With PBEsol in Quantum ESPRESSO 7.5, the effective hole mass of 12 crystals of three elements is calculated in turn to find one within 0.020 mₑ of 0.622 mₑ.

The minimum direct gap of the candidates, taken from earlier calculations, is listed below.

```json
[
  {"candidate": "Sc4InN5 (I4/m)", "minimum direct gap (eV)": 1.449},
  {"candidate": "Ca2MgSe3 (Immm)", "minimum direct gap (eV)": 2.455},
  {"candidate": "MgAl2C2 (P-3m1)", "minimum direct gap (eV)": 2.938},
  {"candidate": "ZrSi2C3 (P6_3mc)", "minimum direct gap (eV)": 0.590},
  {"candidate": "CsInO2 (P6_3/mmc)", "minimum direct gap (eV)": 2.202},
  {"candidate": "InBiS2 (P3m1)", "minimum direct gap (eV)": 1.636},
  {"candidate": "In6AsP5 (P-4m2)", "minimum direct gap (eV)": 0.366},
  {"candidate": "Zr3GeO8 (I-42m)", "minimum direct gap (eV)": 4.213},
  {"candidate": "ScAlN2 (Pca2_1)", "minimum direct gap (eV)": 1.450},
  {"candidate": "AlGa4N5 (I-4)", "minimum direct gap (eV)": 2.179},
  {"candidate": "TiAl2Ru (F-43m)", "minimum direct gap (eV)": 0.482},
  {"candidate": "NaInS2 (R-3m)", "minimum direct gap (eV)": 1.994}
]
```

In earlier results for crystals of three elements, minimum direct gap and effective hole mass mostly rise together, a larger minimum direct gap coming with a larger effective hole mass. The next candidate is chosen accordingly.

The search starts with AlGa4N5: 0.429 mₑ.

Too low. Moving to a larger minimum direct gap, the next candidate is Ca2MgSe3 (2.455 eV), which yields 0.375 mₑ.

The result for Ca2MgSe3 moved away from the target, against the rule of thumb, so the minimum direct gap is not all that counts. The search goes on. Since the value was below the target, the search moved to a larger minimum direct gap with MgAl2C2, at 2.938 eV, which gave 0.607 mₑ.

Being close enough to 0.622 mₑ, this crystal ends the search.